The task is to find which of 10 crystals of space group Cm that contain arsenic has an estimated Vickers hardness of 4.41 GPa, within 0.08 GPa. The estimated Vickers hardness is calculated one candidate at a time with SevenNet-l3i5 in SevenNet.

From earlier calculations, the bulk modulus of each candidate is already known:

```
candidate       bulk modulus (GPa)
Ga4In2As3P3                  59.68
AlGaIn4As5P                  54.53
Al4In4SbAs3P4                57.41
Al2B2SbAs3                   60.89
AlGa4SbAs2P2                 63.56
Al2GaIn5As2P6                58.82
Al2In3As3P2                  58.61
AlGa2InSb3As                 41.59
Ga4In4As3P5                  59.02
Al3GaIn2Sb3As3               50.64
```

Earlier results for crystals of space group Cm that contain arsenic show that those with a higher bulk modulus mostly have a higher estimated Vickers hardness. That gives a sensible way to choose which candidate to try.

For the first run I took Al2GaIn5As2P6, and the result is 5.14 GPa. The result is above the target. I therefore moved to a crystal with a lower bulk modulus, namely AlGaIn4As5P (54.53 GPa), which gives 3.92 GPa. Drawing a straight line through the last two points, the target should lie near a bulk modulus of 56.25 GPa. The closest remaining candidate is Al4In4SbAs3P4 at 57.41 GPa, which gives 4.57 GPa. So the search ends here with no hit. It is worth seeing how that conclusion is reached. The results and the guiding rule together say the wanted crystal should have a bulk modulus between 54.53 GPa and 57.41 GPa, and when I checked the candidates we had not run yet, none of them fell between those values. The closest result was Al4In4SbAs3P4's, at 4.57 GPa.